The target is a band gap of 0.83 eV for Si (P6_3/mmc), within 0.03 eV, and the setting to be found is the thickness of a hydrogen-capped film with (0001) faces. All runs use PBE in GPAW. All calculations used structures that had been relaxed beforehand with PBEsol. Only the settings 6.3, 9.5, 12.6 and 15.8 Å can be used for the calculations.

The first run, at 15.8 Å, gives 0.74 eV. The starting setting sat at the edge of what is available, and the value it produced is too low. That leaves only settings on one side. Running 9.5 Å next gives 0.98 eV. The results at 9.5 Å and 15.8 Å bracket the target. A run at 12.6 Å, between them, gives 0.83 eV. That is within the accepted range of the target, so the search finishes here.